Setting the phonon-limited hole mobility at 300 K in the strained plane of LiZnP (half-Heusler) through the biaxial strain in the (111) plane

The phonon-limited hole mobility at 300 K in the strained plane of LiZnP (half-Heusler) should reach 257.22 cm²/(V s), within 6.00 cm²/(V s). The biaxial strain in the (111) plane needed for this is found from r2SCAN calculations in VASP 6.6.1. For the mobility, the bands were fitted to HSE06 in VASP, and the electron–phonon couplings come from a GGA in Quantum ESPRESSO. Calculations are available only at the following settings: -3, -2, -1 and 0 %.

The run at -2 % comes first and gives 231.39 cm²/(V s). A second run is needed to find the direction, since the value is too low. At 0 % it gives 138.64 cm²/(V s). A straight line through the two latest runs gives about -2.6 %. Rounded to the nearest setting, -3 %, the run yields 256.51 cm²/(V s). With this value inside the tolerance, the search is complete after three runs.